At which share of Si replaced by Ga does the lattice parameter b of PdSi (Pnma) reach 3.347 Å, within 0.002 Å? Calculations with PET-MAD-S 1.6 in UPET should answer this. The choice is limited to 0, 6.25, 12.5 and 25 %. Settings in between can't be run.

Run one is at 0 % and yields 3.390 Å. Too high on the first run, at the edge of the range. Only one direction is left to search. With 12.5 %, the result is 3.377 Å.

The last step helped but fell short, so we go on to 25 %, which gives 3.348 Å. That matches 3.347 Å within the tolerance, so no more runs are needed.